## Locating a crystal with a set band gap among crystals that contain zinc

This report covers a search among 14 crystals that contain zinc for a band gap of 1.882 eV within 0.070 eV. Each candidate is calculated separately with RPBE in Quantum ESPRESSO 7.5. The crystal structures were relaxed with PBEsol beforehand. Values of mean atomic mass, available for all candidates, are given in the following table.

| candidate | mean atomic mass (u) |
|---|---|
| ZnCd2Te3 (Cc) | 112.2 |
| ZnHg4Se5 (R3m) | 126.3 |
| Zn2CdHgTe2Se2 (Pmm2) | 107.1 |
| Zn4TeS3 (Amm2) | 60.7 |
| MgZnO2 (P-4m2) | 30.4 |
| Zn4Te2SeS (Pm) | 78.5 |
| Mg2Zn3HgO6 (C2) | 45.1 |
| Zn4TeSe3 (Amm2) | 78.3 |
| TiZnCu2Se4 (I-4) | 69.5 |
| MgZnO2 (R3m) | 30.4 |
| ZnHg4Te5 (R3m) | 150.6 |
| Ti2ZnSi (Pmmm) | 47.3 |
| NaZnHBr2 (Pmmm) | 49.8 |
| ZnSe (P6_3mc) | 72.2 |

Earlier results for crystals that contain zinc show that those with a higher mean atomic mass mostly have a smaller band gap. This guides the choice of candidates.

Zn4TeS3 is calculated first and gives 0.905 eV.

The value falls short of the target. Next is MgZnO2 (R3m), which has a lower mean atomic mass (30.4 u). Result: 1.871 eV.

That matches the target of 1.882 eV, so this crystal is the one sought. The search is complete after two runs.